Sought is the biaxial strain in the (0001) plane at which Zr2Al4C5 (R-3m) has a density of 4.33 g/cm³ (within 0.01 g/cm³). Calculations with r2SCAN in VASP 6.6.1 are used for this. The runs are restricted to -1.5, -0.75, 0, +0.75 and +1.5 %.

The search is started at 0 %, where 4.40 g/cm³ results. Because stretching a crystal usually lowers its density, a value that is too high indicates on which side the next setting should lie. The setting +0.75 % was taken and yielded 4.35 g/cm³.

Since the last step was in the right direction but too small, +1.5 % is calculated next, yielding 4.30 g/cm³. No available setting gives a result within the tolerance. The target of 4.33 g/cm³ lies between the results for the neighbouring settings +0.75 % and +1.5 %, but neither result is close enough. The closest is +0.75 %, with 4.35 g/cm³. A straight line between the two results reaches 4.33 g/cm³ at about +1.05 %.